Search over the pressure for a specified volume per atom in LaYAl2O6 (I-42m)

For LaYAl2O6 (I-42m), we look for the pressure giving a volume per atom of 9.963 Å³, accepting results within 0.030 Å³. The calculations use PBEsol in GPAW. The permitted settings are fixed at 0, 4, 8, 12 and 16 GPa, and no other values can be requested.

We start at 8 GPa, which gives 10.108 Å³. At this point the result is too high. It is known that pressure lowers the volume per atom, so the search moves to 16 GPa, obtaining 9.797 Å³.

The last two runs, joined by a straight line, point to about 11.7 GPa. Running at the nearest available setting, 12 GPa, gives 9.947 Å³. That is within the tolerance of the target value, and no further runs are needed.

All runs from this workflow are summarised in the following table, in order of execution.

| pressure (GPa) | volume per atom (Å³) |
|---|---|
| 8 | 10.108 |
| 16 | 9.797 |
| 12 | 9.947 |